Find one of 12 crystals that contain indium whose band gap is 0.79 eV, within 0.05 eV. You compute the candidates one after another using PBE in Quantum ESPRESSO. We start from known values. The next table gives the formation energy of each candidate from earlier work.

```
candidate      structure  formation energy (eV/atom)
GaIn2Se3            Immm                     -0.4105
InCu2BiO4           P2/m                     -0.9758
AlInB2N4             R3m                     -0.3292
AlGa2InS6             R3                     -0.6226
GaInHgTe4            I-4                     -0.2908
Al3InO6              R32                     -2.5623
GaInTeS               C2                     -0.3504
GaInN2            P4/mmm                      0.2655
In2CdTe2Se2         Aem2                     -0.4615
AlGa5In2As6N2         Cm                     -0.2418
AlIn3As4              Cc                     -0.2884
AlIn3As2P2           R3m                     -0.2899
```

Among crystals that contain indium, those with a higher formation energy mostly have a smaller band gap in earlier results, and this guides our choice. For In2CdTe2Se2, the first candidate, you obtain 0.65 eV. Since the value falls short of the target, AlGa2InS6 comes next, with a lower formation energy of -0.6226 eV/atom. It gives 0.79 eV. That matches the target of 0.79 eV, and the search ends after two runs.